## Finding the share of Te replaced by S that gives Bi2Sb2Te3Se3 (Cm) a chosen lattice parameter a

Here the share of Te replaced by S serves as the setting to be tuned. The goal is a lattice parameter a of 18.66 Å for Bi2Sb2Te3Se3 (Cm), within 0.07 Å, as calculated with SevenNet-l3i5+D3(BJ) in SevenNet. The search is restricted to 0, 33.3, 66.7 and 100 %, since runs are possible at these settings alone.

The search begins at 0 %, which gives 20.04 Å. The first run was made at an extreme setting. Its result was too high. This left only the settings on one side as candidates. The next choice was 66.7 %, which gave 19.05 Å. Drawing a straight line through the last two points places the target near 93 %. At 100 %, the nearest setting, the result is 18.65 Å. This result lies within the tolerance, so the search ends here.